Maximum atomic spin moment across crystals that contain gold and choice of a crystal with the wanted value

Which of 15 crystals that contain gold has a maximum atomic spin moment of 3.7 μB, within 0.2 μB? To answer this, the maximum atomic spin moment was calculated for one candidate at a time with PBE+U in VASP.

The volume per atom of each candidate, known from earlier calculations, is listed in the following table.

| candidate | structure | volume per atom (Å³) |
|---|---|---|
| Gd3CoCu3Au2 | R-3 | 19.8 |
| EuAuSiGe2 | Cmmm | 22.0 |
| Na4VAuO5 | Cmcm | 14.0 |
| Gd2Au2Sn | P4/mbm | 24.6 |
| CoAgAuO2 | C2/c | 17.2 |
| Eu2Au12As6P | P-3 | 20.9 |
| CrAuSiO4 | Pnma | 11.9 |
| Eu4Cd13Au9 | P-6m2 | 24.4 |
| Sr2GdAu5S6 | C2/m | 22.6 |
| Mn4Ni3AuO12 | Im-3 | 10.1 |
| Sr2GdAu8Sn3 | Pnnm | 23.6 |
| BaGdAuSi3 | Fddd | 23.2 |
| Gd2Cd11Au | Pmc2_1 | 23.4 |
| KFeAuF5 | Imma | 17.5 |
| CsMnAuF6 | Imma | 18.0 |

Among crystals that contain gold, a larger volume per atom has mostly gone with a larger maximum atomic spin moment in earlier results, and the choice of candidates follows this trend.

The search opens with Gd3CoCu3Au2, whose maximum atomic spin moment comes out at 7.0 μB. Too high. A crystal with a smaller volume per atom is chosen, CrAuSiO4 (11.9 Å³), and gives 3.0 μB. Joining the last two results by a straight line gives an estimated volume per atom of about 13.3 Å³, and Na4VAuO5, with 14.0 Å³, is the closest candidate left. Its result is 1.0 μB. Against the expectation from the volume per atom, Na4VAuO5 moves the result away from the target, showing that other factors matter as well. Since the value falls short, a candidate with a larger volume per atom comes next. That is CsMnAuF6 (18.0 Å³), which gives 3.6 μB. Hence this crystal is the one being looked for, and no further candidates need to be examined.